We look among 11 crystals of space group Cm for an effective electron mass of 0.175 mₑ, within 0.010 mₑ. The effective electron mass is computed for a single candidate at a time, using mBJ in VASP 6.6.1. The atom positions and cell shapes come from an earlier relaxation with PBEsol.

Past calculations have worked out the minimum direct gap for each of these crystals. The table below collects them.

| candidate | minimum direct gap (eV) |
|---|---|
| YSc5GaN7 | 1.90 |
| MgZn3Hg2S6 | 2.15 |
| Cd3Hg3SeS5 | 1.19 |
| Zn3In2GeO8 | 2.51 |
| In2Cd3SnO8 | 2.01 |
| ScIn5N6 | 1.52 |
| MgZn3Hg2Se6 | 1.48 |
| Mg2CdHgTe4 | 1.78 |
| Mg3Zn5O8 | 3.33 |
| GaIn3Sb3As | 0.38 |
| AlGa2InSb4 | 0.59 |

A rule of thumb guides the next pick. In earlier results for crystals of space group Cm, those with a larger minimum direct gap mostly have a larger effective electron mass.

1. The first candidate is YSc5GaN7. Its effective electron mass comes out at 0.389 mₑ.
2. That is too high. So the next crystal should have a smaller minimum direct gap. We pick AlGa2InSb4, with 0.59 eV. It gives 0.062 mₑ.
3. A linear estimate points to a minimum direct gap near 1.04 eV. The nearest remaining candidate is Cd3Hg3SeS5, with 1.19 eV. Its result is 0.159 mₑ.
4. A linear estimate puts the ideal minimum direct gap at about 1.29 eV. Among those left, MgZn3Hg2Se6 is nearest with 1.48 eV. It gives 0.178 mₑ.

This crystal is the one that was sought, and the search stops.